The question is which of 12 point defects in crystals that contain sulfur has a change in volume per atom of 1.828 %, within 0.100 %. The change in volume per atom is calculated for one candidate at a time with PBE+D3(BJ) in GPAW. The following table shows the distance to the site's neighbours of the candidates, as obtained in earlier calculations.

| candidate | crystal structure | defect | mean distance to neighbours (Å) |
|---|---|---|---|
| VMoSeS3 | P3m1 | Sc-doped, cell of 24 atoms | 2.534 |
| ZrSn4Se2S8 | P3m1 | 25% Bi | 2.770 |
| Al4Se3S | P3m1 | 25% Sn | 2.660 |
| Mo2TeSe2S | P3m1 | 12.5% Sb | 2.818 |
| Mo2Se3S | P-6m2 | Cl-doped, cell of 36 atoms | 2.526 |
| TiMoSeS3 | P3m1 | In-doped, cell of 24 atoms | 2.574 |
| TaSn2SeS5 | P3m1 | Br-doped, cell of 36 atoms | 2.807 |
| MoTeS | P-3m1 | 25% I, −0.8% biaxial strain in the (0001) plane | 2.850 |
| Ga4TeSeS2 | P3m1 | Al-doped, cell of 32 atoms | 2.379 |
| WMoTe2S2 | P3m1 | 12.5% Sb | 2.691 |
| TaW3S8 | P-6m2 | 12.5% Sb | 2.904 |
| Hf2SeS3 | P3m1 | Sc-doped, −1.5% biaxial strain in the (0001) plane, cell of 24 atoms | 2.545 |

Earlier results for point defects in crystals that contain sulfur show that those with a larger distance to the site's neighbours mostly have a larger change in volume per atom. This guides the choice of the next candidate.

Al4Se3S with 25% Sn is calculated first and gives 0.928 %. That is too low, so the next candidate should have a larger distance to the site's neighbours: Br-doped TaSn2SeS5, with 2.807 Å. It gives 1.905 %. The search is complete after two runs, since this crystal is the one that was looked for.